The question for this entry: at which biaxial strain in the (001) plane does the minimum optical phonon frequency of SrF2 (fluorite) reach 251.1 cm⁻¹, within 0.8 cm⁻¹? We answer it with LDA calculations in SIESTA. Calculations can be done at -2.4, -1.6, -0.8 and 0 %, and at no other setting.

At 0 % the result is 244.7 cm⁻¹.

With the first run at an end of the range and its value too low, there is just one side left to search. Next in line is −0.8 %, giving 250.6 cm⁻¹.

That is close enough to 251.1 cm⁻¹ to count, so the search ends after two runs.